We calculate the formation energy of 15 crystals that contain zirconium one by one with optB86b-vdW in VASP until one reaches -1.062 eV/atom within 0.090 eV/atom.

For each candidate, the volume per atom is already known from earlier calculations:

| candidate | volume per atom (Å³) |
|---|---|
| LuZrN2 (R-3m) | 12.488 |
| ZrGeO4 (R-3m) | 10.199 |
| ZrN (rock salt) | 11.994 |
| ZrHfN2 (P-6m2) | 11.765 |
| ZrGeO4 (P-4m2) | 10.738 |
| ZrTe (rock salt) | 24.958 |
| ZrTiSi2 (P2/m) | 16.194 |
| ZrTe (NiAs type) | 23.734 |
| ZrHfRe2Si2 (P-62m) | 15.871 |
| ZrN (NiAs type) | 11.990 |
| Zr5C2N3 (P-6m2) | 12.745 |
| ZrTaW (Imma) | 19.170 |
| ZrSiC2 (P6_3mc) | 13.324 |
| Zr3Al2W3C4 (P3m1) | 13.682 |
| ZrHf (P-3m1) | 22.362 |

The search relies on earlier results for crystals that contain zirconium, in which a larger volume per atom mostly comes with a higher formation energy.

The first candidate is ZrN (rock salt), and its formation energy comes out at -1.991 eV/atom.

We are below the target and move to a larger volume per atom: ZrTiSi2, at 16.194 Å³, yields -0.562 eV/atom.

A linear estimate from the last two results suggests a volume per atom of roughly 14.724 Å³. The closest remaining candidate is Zr3Al2W3C4, with 13.682 Å³, whose calculation yielded -0.481 eV/atom.

Against the rule of thumb, Zr3Al2W3C4 takes us further from the target. The volume per atom is clearly not all that counts, and we go on. To bring the value down, we take Zr5C2N3, a crystal with a smaller volume per atom of 12.745 Å³. The result is -1.071 eV/atom.

This crystal is the one the search looks for, so it ends here.